Searching crystals of space group P6_3mc for the desired band gap

Among 9 crystals of space group P6_3mc, the one with a band gap of 2.7 eV, within 0.1 eV, was sought by calculating one candidate after another with rSCAN in VASP 6.6.1. The mean atomic mass, already known for each candidate, is listed in the following table.

| candidate | mean atomic mass (u) |
|---|---|
| NaSnSb | 87.82 |
| ZnS | 48.72 |
| RbCdBr3 | 87.52 |
| LiCoO2 | 24.47 |
| MgS | 28.18 |
| HgS | 116.33 |
| HgTe | 164.09 |
| CdS | 72.23 |
| ZnSe | 72.18 |

For crystals of space group P6_3mc, previous results indicate that the band gap is mostly smaller when the mean atomic mass is higher, and the search made use of this.

The first candidate is ZnSe, whose band gap comes out as 1.9 eV.

To raise the value, the search moves to a lower mean atomic mass and takes MgS (28.18 u), which gives 4.1 eV.

From a straight line through the last two results, the target should lie at a mean atomic mass of about 56.18 u. Among the remaining crystals, ZnS, at 48.72 u, is closest and gives 2.7 eV.

The value is close enough to 2.7 eV to identify this crystal as the one sought, after three runs.